Which strain along [001] under uniaxial stress yields the wanted band gap for Si3SnO8 (Cmmm)

The band gap of Si3SnO8 (Cmmm) should come to 3.59 eV, within 0.01 eV. The strain along [001] under uniaxial stress that achieves this is sought with AM05 in SIESTA. Structures come from an earlier relaxation with LDA. At -2.4, -1.6, -0.8 and 0 % a run is possible, and at no other setting.

Run one: -2.4 %, giving 3.75 eV. Already at an end of the range, the first run gave a value that is too high. That leaves settings on one side only. Next is -1.6 %, which gives 3.67 eV.

The last two results, joined by a straight line, point to about -0.80 %. At -0.8 %, the closest setting, the value is 3.59 eV. Here the search ends, since the result is within the tolerance.